This search looks for the biaxial strain in the (0001) plane that gives ScInO3 (R32) a density of 5.50 g/cm³, within 0.02 g/cm³. All runs use RPBE in SIESTA 5.4.2. The available settings are -4.5, -3, -1.5 and 0 %. No others can be run.

First setting 0 %. The value comes out as 5.29 g/cm³. The value so far is too low. It is known that stretching a crystal usually lowers its density. So the next setting is -3 %. It gives 5.46 g/cm³.

The last step went the right way but not far enough. The next run is at -4.5 %. It gives 5.56 g/cm³. No setting reaches the target of 5.50 g/cm³. The neighbouring settings -4.5 % and -3 % give results on either side of it. Neither result is within the tolerance. The closer one is -3 %, with 5.46 g/cm³. A straight line between the two results reaches the target at about -3.6 %.